Goal: find which of 13 films with (010) faces comes to an ionisation energy of 6.25 eV, within 0.10 eV. I ran r2SCAN+rVV10 in the unnamed plane-wave code, one candidate after another. From earlier calculations I have the band gap for every candidate:

```json
[
  {"candidate": "ZnSnAsP(010)", "crystal structure": "Cc", "film": "12.2 Å", "band gap (eV)": 0.7},
  {"candidate": "Nb2O5(010)", "crystal structure": "Pmmn", "film": "19.3 Å", "band gap (eV)": 1.6},
  {"candidate": "Pb3SeS2(010)", "crystal structure": "Immm", "film": "12.0 Å", "band gap (eV)": 1.5},
  {"candidate": "Mg2ZnO3(010)", "crystal structure": "Immm", "film": "4.3 Å", "band gap (eV)": 2.9},
  {"candidate": "ScIn2Cu3O6(010)", "crystal structure": "C2/m", "film": "4.9 Å", "band gap (eV)": 0.9},
  {"candidate": "CoP2(010)", "crystal structure": "P2_1/c", "film": "5.5 Å", "band gap (eV)": 0.5},
  {"candidate": "ScAl2InO6(010)", "crystal structure": "P2_1/c", "film": "10.3 Å", "band gap (eV)": 2.6},
  {"candidate": "Sr2FeO3(010)", "crystal structure": "Immm", "film": "7.6 Å", "band gap (eV)": 0.4},
  {"candidate": "HfO2(010)", "crystal structure": "Pnma", "film": "4.9 Å", "band gap (eV)": 5.1},
  {"candidate": "LiInSe2(010)", "crystal structure": "Pna2_1", "film": "8.6 Å", "band gap (eV)": 2.3},
  {"candidate": "FeAsSe(010)", "crystal structure": "P2_1/c", "film": "5.8 Å", "band gap (eV)": 0.3},
  {"candidate": "NbAlO4(010)", "crystal structure": "Pbcn", "film": "16.9 Å", "band gap (eV)": 3.1},
  {"candidate": "LaTaO4(010)", "crystal structure": "P2/c", "film": "17.0 Å", "band gap (eV)": 4.4}
]
```

In earlier results for films with (010) faces, the ionisation energy is mostly higher when the band gap is larger. This trend guides the choice.

I started with ZnSnAsP(010), which gives 5.22 eV.

Too low. I moved to Nb2O5(010), whose band gap is larger at 1.6 eV, and got 6.09 eV.

Since the result is below the target, I picked LiInSe2(010), with a larger band gap of 2.3 eV. Its result is 6.30 eV.

This crystal is the match, and the search is finished after three runs.